Goal: find the biaxial strain in the (001) plane that gives Zn3SiO5 (P4/nmm) an in-plane stress of -2.075 GPa, to within 0.200 GPa. Method: PET-OMAD-S in UPET. The available settings are -1, -0.5, +0.5 and +1 %. No other values can be run.

At -0.5 %, the first run gives -1.040 GPa. We try -1 % next, because the value is too high and more stretching needs more tensile stress. The run gives -2.135 GPa. Close enough. The search stops after two runs. Between the runs, an interpolation puts exactly -2.075 GPa at about -0.973 %.